The search covers 10 crystals of four elements. Sought: an effective hole mass of 1.8 mₑ within 0.1 mₑ, calculated with PBEsol in VASP, one candidate per run. Known minimum direct gap per candidate, taken from previous calculations:

```
candidate,structure,minimum direct gap (eV)
Ta2SbAsO8,P1,2.545
KInBrCl,P4mm,2.725
Lu2ScNbO7,Cm,4.117
Al2InP2N,Imm2,0.844
Al2Ga5InP8,Cm,1.191
ZnAlPS,R3m,1.967
MgZn2Se2S,I-4m2,1.828
ZrHf2TiO8,P2/m,2.385
BaZnC2O6,R-3m,3.101
SrLi2Nb2O7,I4/mmm,1.974
```

Guide for the search: in crystals of four elements, earlier results pair a larger minimum direct gap mostly with a larger effective hole mass.

First run on ZnAlPS: 0.4 mₑ. Being below the target, this result points to a crystal with a larger minimum direct gap. Lu2ScNbO7, whose minimum direct gap is 4.117 eV, gives 1.8 mₑ. This crystal is the one sought. Search complete.